The question here is which of 11 crystals that contain gallium reaches an elastic constant C44 of 97.58 GPa, within 3.00 GPa. Candidates are calculated one after the other with PET-OMAD-S, using UPET.

Listed below is the volume per atom for each candidate, known from calculations carried out earlier.

| candidate | structure | volume per atom (Å³) |
|---|---|---|
| Ga4AsP3 | P-4m2 | 20.72 |
| Ga8Bi2SbP5 | R3m | 23.61 |
| Sc2GaN3 | I4/mmm | 10.66 |
| GaIn3As2N2 | P-4m2 | 19.96 |
| Al3Ga2BAs6 | P3m1 | 21.30 |
| Al2GaSb3 | I-4m2 | 28.93 |
| NbGaC2 | P3m1 | 13.36 |
| AlGaInP3 | P3m1 | 21.93 |
| LiGaGe | half-Heusler | 17.45 |
| NaGaS2 | I-42d | 22.56 |
| Ga2CoRu | Heusler | 12.45 |

Within crystals that contain gallium, previous results show an opposite trend between the two properties: as the volume per atom increases, the elastic constant C44 mostly decreases. The next candidate is chosen with this in mind.

The first candidate is NaGaS2, and its elastic constant C44 comes out as 20.43 GPa. That is below the target. The next candidate therefore has a smaller volume per atom: NbGaC2, at 13.36 Å³, which gives 35.42 GPa. To bring the result up, the search picks a crystal with a smaller volume per atom: Sc2GaN3 (10.66 Å³). It gives 163.92 GPa. A linear estimate from the last two results places the target near a volume per atom of 12.05 Å³. The closest remaining candidate is Ga2CoRu, at 12.45 Å³. It gives 97.51 GPa. With this result the search is complete. It took four runs in total.